At which pressure does the lattice parameter a of Mg (hcp) come to 3.13 Å, within 0.01 Å? We run r2SCAN calculations in VASP 6.6.1 to find out. At present the workflow accepts just the settings 0, 2, 4 and 8 GPa.

The first result is 3.17 Å, at 0 GPa. The current value is too high, and pressure usually shortens the lattice parameters. The next run therefore uses 4 GPa and returns 3.09 Å. A linear estimate from the last two runs puts the target near 2.0 GPa. We run the nearest available setting, 2 GPa, and get 3.13 Å. That meets the tolerance, and the search for 3.13 Å ends here.